Which of 14 crystals that contain gallium has a maximum instantaneous d-shell moment of 2.45 μB, within 0.06 μB? To find out, we calculate the maximum instantaneous d-shell moment of one candidate after another with PBEsol+DMFT in w2dynamics 1.1.5 on the bands of Quantum ESPRESSO 7.5. The geometries were taken from an earlier relaxation with r2SCAN. The calculations assume a paramagnet at 600 K.

For each candidate, the maximum lasting d-shell moment is already known from previous calculations. The values are:

| candidate | structure | max. lasting moment of a d shell (μB) |
|---|---|---|
| MgCr4Ga | P4/nmm | 1.200 |
| Sc2Ga4FeGe2 | I4/mmm | 0.242 |
| Nb2GaC | R-3m | 0.079 |
| AlGa2Co2 | P-3m1 | 0.205 |
| GaRh | CsCl type | 0.053 |
| AlGaCo2 | Heusler | 0.179 |
| VMn2Ga | Heusler | 1.678 |
| VGaNi2 | Heusler | 0.431 |
| GaCo | CsCl type | 0.204 |
| Ga3WMo2O12 | C2/m | 0.327 |
| Mn2GaAgSe4 | I-42m | 4.805 |
| Ga4CoIr3 | Im-3m | 0.406 |
| Li2GaRh | F-43m | 0.010 |
| Zr6Ga2Ni | P-62m | 0.014 |

Since earlier results for crystals that contain gallium show that a larger maximum lasting d-shell moment mostly goes with a larger maximum instantaneous d-shell moment, the maximum lasting d-shell moment serves as a guide in this search. The first candidate is Mn2GaAgSe4, and its maximum instantaneous d-shell moment comes out as 4.83 μB. That is above the target, so we choose VMn2Ga, whose maximum lasting d-shell moment of 1.678 μB is smaller. It gives 2.61 μB. From a linear estimate through the last two results, the target lies near a maximum lasting d-shell moment of 1.453 μB. The closest remaining candidate is MgCr4Ga, at 1.200 μB, which gives 2.47 μB. This crystal therefore meets the requirement, which completes the search.